**Pressure as a control on the lattice parameter a of PtReS4 (P2/m)**

For PtReS4 (P2/m), the question is which pressure yields a lattice parameter a of 5.01 Å within 0.01 Å. Calculations with rev-vdW-DF2, carried out in CP2K, provide the answer. It should be kept in mind that the calculations were restricted to 0, 1, 2 and 4 GPa.

We begin at 0 GPa, where the calculation yields 5.16 Å. The current value is too high, and the physics offers a clear guide here: pressure usually shortens the lattice parameters. Following this, the search turns to 1 GPa, where the value is 5.08 Å. Fitting a straight line to the last two results gives an estimate of about 1.9 GPa. The nearest available choice is 2 GPa, where the calculation returns 5.01 Å. That result is close enough to the target, so no further runs are needed. In total the search took three runs.